Here 9 crystals of space group I4/mmm are searched for a shear modulus of 142 GPa, within 5 GPa, with one candidate at a time calculated by PET-OMat-S+D3(BJ) in UPET 0.3.1. Listed below is the formation energy of each candidate, taken from earlier calculations.

```
candidate	formation energy (eV/atom)
Cs2Ca2Br5Cl	-2.32
Cs2Ca2BrCl5	-2.53
Cs5Sr2Bi3	-0.52
Cs5Sr2Sb3	-0.59
K5Sr2As3	-0.60
Y2ScAlN4	-1.57
Sc4InN5	-1.66
Sc3In2N5	-1.18
Y2Sc3N5	-1.98
```

The choice is guided by earlier results for crystals of space group I4/mmm: in these, a higher formation energy mostly comes with a lower shear modulus. Calculated first, Y2ScAlN4 gives 136 GPa. Since the result is too low, the next candidate has a lower formation energy. This is Sc4InN5, at -1.66 eV/atom, and it gives 139 GPa. The crystal thus meets the target within the tolerance, and the search ended.